## A target shear modulus among crystals of space group I4/mmm

Which of 9 crystals of space group I4/mmm has a shear modulus of 106.1 GPa, within 6.0 GPa? To find out, we calculate the shear modulus with PET-OMAD-S in UPET, one candidate at a time. We begin with what earlier calculations tell us: the volume per atom of every candidate, shown in the table below.

| candidate | volume per atom (Å³) |
|---|---|
| LaRu2Si2 | 17.38 |
| VMo4Si10 | 13.13 |
| Hf6TaWC8 | 11.75 |
| Sc4InN5 | 11.44 |
| K2HgO2 | 20.97 |
| Rb2HgO2 | 23.94 |
| Pt5Rh3 | 14.40 |
| Cs2HgO2 | 27.42 |
| BaIr2P2 | 19.45 |

Among crystals of space group I4/mmm, earlier results show that the shear modulus is mostly lower when the volume per atom is larger. This guided which candidate we tried.

1. The calculation for LaRu2Si2, the first candidate, gives 64.8 GPa.
2. That lies below the target, so we move to VMo4Si10, which has a smaller volume per atom of 13.13 Å³. The calculation gives 155.7 GPa.
3. A linear estimate from the last two results points to a volume per atom of roughly 15.45 Å³. Among the crystals not yet calculated, Pt5Rh3 is nearest at 14.40 Å³, and we obtain 105.8 GPa.

This crystal is therefore the one we set out to find, with 106.1 GPa as the target, and no further candidates needed checking.